The question is which thickness of a film with (100) faces gives RuB2 (Pmmn) a density of states near the Fermi level of 0.301 states/eV per atom, allowing 0.004 states/eV per atom. It is settled by PBEsol calculations in VASP. Runs exist for 4.3, 5.7, 7.1 and 8.6 Å only.

Starting at 5.7 Å yields 0.358 states/eV per atom.

Since one run cannot show the direction, a second is made at 4.3 Å after this high value. It returns 0.421 states/eV per atom.

With the previous step in the wrong direction, the run at 7.1 Å follows and returns 0.302 states/eV per atom.

That result meets the target of 0.301 states/eV per atom within the tolerance, so no further runs are needed.